**Finding a crystal with a given surface energy among films with (110) faces that contain boron**

Let us find, among 9 films with (110) faces that contain boron, one whose surface energy is 2.99 J/m² within 0.10 J/m². We calculate the candidates one by one with PBEsol in GPAW. We start from the mean nearest-neighbour distance of the candidates, which earlier calculations provide:

```
candidate    crystal structure    film  mean nearest-neighbour distance (Å)
NaBS2(110)              P2_1/c   8.5 Å                                1.999
MoB4(110)                 Immm  10.1 Å                                1.830
SrB6(110)                Pm-3m   8.9 Å                                1.867
BaB6(110)                Pm-3m   9.0 Å                                1.890
Ca3BN3(110)             P4/mmm   7.5 Å                                1.880
CuBS2(110)               I-42d   3.5 Å                                1.917
ScTaB2(110)             Pmn2_1   8.4 Å                                2.067
BN(110)            zinc blende   7.7 Å                                1.510
CaB6(110)                Pm-3m  14.6 Å                                1.850
```

For films with (110) faces that contain boron, earlier results show the mean nearest-neighbour distance and the surface energy mostly moving in opposite directions, so a larger mean nearest-neighbour distance suggests a lower surface energy. That guides our choice. We start with BN(110), which gives 3.16 J/m². Too high a result points to a larger mean nearest-neighbour distance, and CaB6(110), at 1.850 Å, is calculated next, yielding 3.12 J/m². Since the result exceeds the target, the next candidate has a larger mean nearest-neighbour distance. This is SrB6(110) (1.867 Å), which gives 3.04 J/m². The result is close enough, so the search can stop here with this crystal.